For CdSnO2 (P4mm), I determine with PBE+D3(BJ) calculations in VASP 6.6.1 the pressure at which the mean nearest-neighbour distance comes to 2.206 Å within 0.001 Å. The settings available to me were 0, 1.5, 3, 4.5 and 6 GPa, and I have no results in between.

I start at 1.5 GPa and obtain 2.212 Å. At this point my result was too high. It is known that pressure usually brings the atoms closer together, so the next setting I chose was 3 GPa, and it yielded 2.206 Å. The result agrees with 2.206 Å within the tolerance, which concluded the search. In total I made two runs.